Target: strain normal to the plane of NaCl (rock salt) equal to -0.6 %, tolerance 0.1 %. Variable: biaxial strain in the (001) plane. Method: PET-OMAD-S. Program: UPET 0.3.1. Runs are available only at the following settings: -2.4, -1.2, +1.2 and +2.4 %.

Starting at -1.2 %, the result is 0.5 %. Because a crystal that is stretched in a plane usually gets thinner across it, and the value obtained so far is too high, the search moves to +1.2 %. This run gives -0.5 %. The tolerance is met. No further runs are made.